Using LDA in SIESTA 5.4.2, we look for the pressure that gives MgZn3S4 (Pm-3m) a density of 4.83 g/cm³, within 0.02 g/cm³. We are restricted to the settings 0, 2.5, 5, 7.5 and 10 GPa, since these are the only ones for which calculations can be run.

The search starts at 0 GPa, where the calculation gives 4.53 g/cm³. The value so far is too low. Since pressure raises the density, the next setting lies on the side that corrects this, and it is 2.5 GPa. It gives 4.64 g/cm³. The last two runs, joined by a straight line, point to roughly 6.8 GPa. At 7.5 GPa, the nearest available setting, the result is 4.83 g/cm³. The result meets the target of 4.83 g/cm³ within the tolerance, which ends the search after three runs.